Calculations with PySCF at the LDA level are applied to 10 sheets that contain tungsten, one at a time, to find a crystal whose ionisation energy is 5.83 eV within 0.04 eV. The geometries entering these calculations stem from an earlier relaxation with r2SCAN+D3(BJ).

Earlier calculations provide the band gap for every candidate, as summarised below.

| candidate | form | band gap (eV) |
|---|---|---|
| WS2 | 4 layers | 1.152 |
| WMoS4 | single layer | 1.684 |
| WSeS | single layer | 1.750 |
| W2SeS3 | single layer | 1.822 |
| WS3 | single layer | 1.223 |
| WMoSe3S | 2 layers | 1.146 |
| WTeSe | 2 layers | 0.804 |
| WMoSe4 | single layer | 1.509 |
| W2MoS6 | single layer | 1.711 |
| WMoTe2S2 | 3 layers | 1.018 |

The choice of candidates was guided by earlier results for sheets that contain tungsten, in which a larger band gap is mostly accompanied by a higher ionisation energy.

WMoTe2S2 is taken as the first candidate and yields 4.99 eV. Too low a result leads next to WMoS4, whose band gap of 1.684 eV is larger, and the calculation gives 5.82 eV. As this result meets the target within the tolerance, this crystal is the one being looked for, and the search was complete after two runs.